## Finding the strain along [100] under uniaxial stress that gives MgZn2O3 (C2/m) a chosen volume per atom

This search looks for the strain along [100] under uniaxial stress that gives MgZn2O3 (C2/m) a volume per atom of 9.47 Å³, to within 0.01 Å³. Each run is an LDA calculation in CP2K 2026.2. Calculations are available only at -0.8, 0, +0.8 and +1.6 %.

The search starts at 0 %. This gives 9.41 Å³. So far the value was too low. The search moved to +1.6 % because stretching a crystal usually gives it more volume. This run gave 9.47 Å³. The value is within the tolerance of the target, so the search stopped.